## Selecting from crystals of space group R32 by band gap

Calculations with GLLB-SC in GPAW, one candidate at a time, look for a band gap of 7.84 eV within 0.30 eV among 8 crystals of space group R32. Structures were relaxed beforehand with PBE.

Already known mean atomic mass per candidate:

| candidate | mean atomic mass (u) |
|---|---|
| SiO2 | 20.03 |
| SnO2 | 50.24 |
| GeO2 | 34.88 |
| CO2 | 14.67 |
| GaInO3 | 46.51 |
| ScAlO3 | 23.99 |
| SnPbO3 | 74.78 |
| KBe2BO3F2 | 17.10 |

Earlier results for crystals of space group R32 show that a higher mean atomic mass mostly goes with a smaller band gap. This guides the choice of candidates.

Candidate 1 is KBe2BO3F2, with a band gap of 10.93 eV. Above the target, so a higher mean atomic mass is tried next. GeO2, at 34.88 u, gives 5.98 eV. Linear estimate for mean atomic mass: about 28.20 u. Next ScAlO3, the nearest remaining at 23.99 u: 7.70 eV. Close enough to 7.84 eV, so this is the crystal sought.